Calculations with VASP at the PBE level are used to find the biaxial strain in the (001) plane at which Al5GaAs6 (Pmm2) has a minimum direct gap of 1.495 eV ± 0.010 eV. The permitted settings are -3, -1.5, 0, +1.5 and +3 %. No other values can be requested.

The first run, at 0 %, gives 1.413 eV. Since the result falls short of the target and one run cannot show the trend, -3 % is tried next. Result: 1.497 eV. The result matches 1.495 eV within the tolerance. The search ends after two runs. Interpolation between runs places exactly 1.495 eV at about -2.93 %.